## Selecting from films that contain magnesium by work function

Among 15 films that contain magnesium, we look for a work function of 3.73 eV within 0.03 eV, computing each candidate with PBEsol in VASP.

We take the mean nearest-neighbour distance of each candidate from earlier calculations and collect it in the table below.

| candidate | crystal structure | film | mean nearest-neighbour distance (Å) |
|---|---|---|---|
| YMgTl(10-10) | – | 13 Å, Tl at the surface | 2.979 |
| MgCdPtSi(10-10) | – | 7 Å, Cd at the surface | 2.563 |
| MgAl2Si2(11-20) | P-3m1 | 8.1 Å | 2.540 |
| MgPb(100) | Pmma | 8.0 Å | 3.171 |
| Mg2AgSn2(001) | I4_1/amd | 5.2 Å | 2.803 |
| Mg3Pd(111) | Cu3Au type | 7.2 Å | 2.821 |
| MgCuSb(110) | half-Heusler | 10.9 Å | 2.615 |
| Li10Mg2Cd5Ag3(100) | – | 11 Å, Mg at the surface | 2.723 |
| MgAl4(010) | P-1 | 4.7 Å | 2.785 |
| MgAl(10-10) | R-3m | 4.4 Å | 2.824 |
| Mg5In(10-10) | P-62m | 14.4 Å | 3.107 |
| MgBC(11-20) | P-6m2 | 4.3 Å | 1.832 |
| MgGaN(100) | P4/nmm | 7.9 Å | 1.928 |
| MgCu2O3(100) | Pmmn | 6.0 Å | 1.879 |
| DyMg(110) | CsCl type | 5.3 Å | 3.227 |

Among films that contain magnesium, a larger mean nearest-neighbour distance has mostly gone together with a smaller work function in earlier results, and the search makes use of this.

Candidate one is MgCdPtSi(10-10), which yields 4.26 eV.

Since the result is too high, we go to a larger mean nearest-neighbour distance: DyMg(110), at 3.227 Å, gives 3.46 eV.

A straight line through the two latest results points to a mean nearest-neighbour distance near 3.003 Å. Of the candidates left, YMgTl(10-10) (2.979 Å) fits best. It gives 3.43 eV.

Against the rule of thumb, YMgTl(10-10) takes us further from the target, so the mean nearest-neighbour distance alone does not decide. The search goes on. Since the result is too low, we go to a smaller mean nearest-neighbour distance: Li10Mg2Cd5Ag3(100), at 2.723 Å, gives 3.74 eV.

With its value inside the tolerance around the target of 3.73 eV, this crystal completes the search after four runs.